At which strain along [010] under uniaxial stress would the transverse strain of Hf4SO7 (P1) come to 0.66 %, within 0.07 %? This was determined by LDA calculations in VASP. Calculations could be carried out only at -2, -1, +1 and +2 %.

Starting at +2 %, the calculated value was −0.69 %. At this point the result was too low. It is known that a crystal that is stretched in one direction usually shrinks across it. The search therefore moved to +1 %, which gave −0.33 %. A straight line through the last two runs reached the target at about −1.8 %. The nearest setting available was −2 %, which gave 0.69 %. This met the target: at −2 % the value was 0.69 %, after three runs in total.